## Screening crystals that contain bismuth for a target maximum zone-centre phonon frequency without LO shift

This search goes through 15 crystals that contain bismuth to find one with a maximum zone-centre phonon frequency without LO shift of 145 cm⁻¹ within 20 cm⁻¹. The calculations use PBE+D3(BJ) in the unnamed plane-wave code, one crystal at a time. The table below gives the volume per atom of the candidates, as obtained in earlier calculations.

```
candidate    structure  volume per atom (Å³)
Bi4Se3O3            C2                  22.7
Bi3SbTe3Se3         Pm                  30.3
ScBiTe2Se          R3m                  28.8
AuBiCl4           Cmmm                  28.8
Bi2SI2O          P-4m2                  26.7
KBiO2             P4mm                  17.6
Bi3SbS6           R-3m                  25.0
NbBiC2          P6_3mc                  18.5
CdBi2           I4/mmm                  27.9
Bi4Te3O3            C2                  26.0
Bi3Te2S          P-3m1                  31.2
TaBiC2          P6_3mc                  18.6
PdBi2           I4/mmm                  24.1
AuBiBr4           Cmmm                  32.7
Bi3SbTe6          R-3m                  33.1
```

Among crystals that contain bismuth, a larger volume per atom has mostly gone together with a lower maximum zone-centre phonon frequency without LO shift in earlier results. The search uses this as a guide. Starting with ScBiTe2Se, we obtain a maximum zone-centre phonon frequency without LO shift of 236 cm⁻¹. Since the value is too high, the next candidate is Bi3Te2S, with a larger volume per atom of 31.2 Å³. Its result is 208 cm⁻¹. This is too high, so a crystal with a larger volume per atom is next: AuBiBr4, whose volume per atom is 32.7 Å³. It gives 173 cm⁻¹. That is above the target, so we choose Bi3SbTe6, whose volume per atom of 33.1 Å³ is larger. It gives 150 cm⁻¹. Since this is within the tolerance of the target, no further crystals need to be examined.